Which of 15 crystals that contain zinc had a bulk modulus of 150.97 GPa, within 4.00 GPa? The bulk modulus was calculated for one candidate at a time with MACE-MPA-0 in MACE 0.3.16. Below are the candidates together with their mean nearest-neighbour distance, as found in earlier calculations.

```
candidate,mean nearest-neighbour distance (Å)
Zn3Cu2O5 (R3m),1.9858
Zn2HgO3 (P3m1),2.0374
MgZnSi2O6 (Cm),1.7743
Sc2Zn2AlGaO8 (Pm),1.9587
Mg2ZnCdSe4 (I-42m),2.5507
YZn (CsCl type),3.0968
ZnCdSnO4 (Imma),2.0858
HfZnO3 (R-3c),1.9776
Mg2ZnCoO4 (P4mm),2.1379
Zn2CdSe2S (P1),2.4558
ZnGeAsP (P3m1),2.3651
Zn6Cd6Te2SeS9 (P31m),2.4477
Zn7SeS6 (Imm2),2.3661
Zn4TeO7 (F-43m),1.9565
ZnGe3O4 (Cmmm),2.2823
```

This rule held for crystals that contain zinc in earlier results: those with a larger mean nearest-neighbour distance mostly had a lower bulk modulus. It shaped the order of the search.

The search began with Mg2ZnCdSe4, which gave 46.08 GPa. With the result too low, the next pick was Zn4TeO7, whose mean nearest-neighbour distance was smaller at 1.9565 Å. It gave 116.43 GPa. That was too low, so the next candidate had a smaller mean nearest-neighbour distance: MgZnSi2O6, with 1.7743 Å. It gave 151.67 GPa. The match was close enough to 150.97 GPa, and the search among the crystals ended with this one.